**Determination of the biaxial strain in its plane at which Li4I2O (single layer) attains a prescribed minimum direct gap**

The aim is to find the biaxial strain in its plane that brings the minimum direct gap of Li4I2O (single layer) to 4.498 eV, within 0.007 eV. This is done by a sequence of calculations with PBEsol in ABINIT. The settings open to calculation are restricted to 0, +0.75, +1.5 and +2.25 %.

The search is begun at +0.75 %, where 4.546 eV is obtained. The result lies above the target, and one run does not indicate the direction of change. A second run is therefore made at +2.25 %, giving 4.451 eV.

A linear estimate from the last two runs places the target at about +1.51 %. The run is therefore made at +1.5 %, the nearest available setting, and yields 4.500 eV. Since this falls within the tolerance, the search is complete, three runs having been made.